Finding the pressure that gives Al2CoCu (P4/mmm) a chosen Fermi velocity

Using VASP with PBEsol, we search for the pressure giving Al2CoCu (P4/mmm) a Fermi velocity of 4.48 ×10⁵ m/s, within 0.01 ×10⁵ m/s. We can run at 0, 2.5, 5, 7.5 and 10 GPa only.

The first run, at 0 GPa, gives 4.42 ×10⁵ m/s. Because the first run already sat at one end of the range and came out too low, the search can only move to one side. With 5 GPa, the result is 4.53 ×10⁵ m/s.

A straight line through the last two runs reaches the target at about 2.7 GPa. The nearest available setting is 2.5 GPa, which gives 4.48 ×10⁵ m/s. That is close enough to the target of 4.48 ×10⁵ m/s, and the search stops here.